The goal is a crystal with a Young's modulus of 146.5 GPa, within 4.0 GPa. The candidates are 11 crystals that contain bismuth. We compute them one after another with PBEsol in the unnamed code.

Known values of the formation energy, from earlier calculations, are listed for each candidate in the table.

| candidate | structure | formation energy (eV/atom) |
|---|---|---|
| NbBiO4 | P2/c | −2.178 |
| Sr2Ca2BiSbO | I4mm | −1.657 |
| CaCuBi | Pnma | −0.491 |
| LaScFeBiO6 | R3 | −2.395 |
| Mg2Bi3SbO12 | Cmm2 | −1.431 |
| BiSb7 | R3m | 0.009 |
| Bi2Se3 | P-3m1 | −0.371 |
| InBi | zinc blende | 0.054 |
| SrBi2O6 | P-31m | −1.425 |
| TiBiO3 | cubic perovskite | −2.064 |
| AlGa2Cd3Bi3Te3 | Cm | −0.142 |

Previous results on crystals that contain bismuth indicate that the Young's modulus is mostly lower where the formation energy is higher. The search relies on this trend.

We compute Bi2Se3 first and obtain 32.7 GPa.

The value lies below the target, so we move to a lower formation energy. NbBiO4 has −2.178 eV/atom and gives 146.6 GPa.

This lies within the tolerance, so this crystal is the one looked for.